Calculations with LDA in VASP are used to determine the biaxial strain in the (001) plane at which the strain normal to the plane of LiInTeO (Pmm2) comes to -2.230 %, within a tolerance of 0.400 %. For this question we are restricted to runs at -1.6, -0.8, +0.8 and +1.6 %.

We begin at +1.6 %, where the calculation yields -4.006 %. The result up to this point is too low. It is known that a crystal that is stretched in a plane usually gets thinner across it, so the setting has to be shifted accordingly, and with +0.8 % the calculation gives -2.030 %. This lies within the tolerance of the target, so the search ends here. An interpolation between the runs places the setting for exactly -2.230 % at about +0.881 %.